## Finding the strain along [110] under uniaxial stress that gives ZrSnO3 (P4mm) the wanted minimum direct gap

At what strain along [110] under uniaxial stress does the minimum direct gap of ZrSnO3 (P4mm) come to 2.38 eV, within 0.01 eV? This is settled by calculations with VASP using r2SCAN. Calculations are available only at -1, -0.5, 0, +0.5 and +1 %, so the answer has to be drawn from these settings.

A calculation at 0 % provides the starting value of 2.41 eV. This value is too high, and since a single run cannot show which direction to take, a second run is made at -0.5 %, giving 2.42 eV.

The last two results, joined by a straight line, point to a setting of about +1.50 %. The nearest one, +1 %, gives 2.36 eV. A straight line through the last two runs reaches the target at about +0.50 %, and the nearest available setting, +0.5 %, gives 2.38 eV. Since this meets the target of 2.38 eV within the tolerance, the search ended here, having required four runs in all.